Runs with PBE+D3(BJ) in VASP 6.6.1 are used to determine the biaxial strain in the (0001) plane at which GaIn3Se2S2 (P3m1) has a mean nearest-neighbour distance of 2.581 Å, within 0.003 Å. Runs can be carried out at -3, -1.5, 0, +1.5 and +3 %, and nowhere in between.

At 0 %, the first calculation gives 2.553 Å.
At this stage the result is too low. It is known that stretching a crystal usually moves its atoms apart, so the search moved to +1.5 %, which gave 2.567 Å.
The last two runs, joined by a straight line, reach the target at approximately +3.0 %. The next run is therefore at +3 %, which gives 2.582 Å.
As this is within the tolerance around the target, the search ends.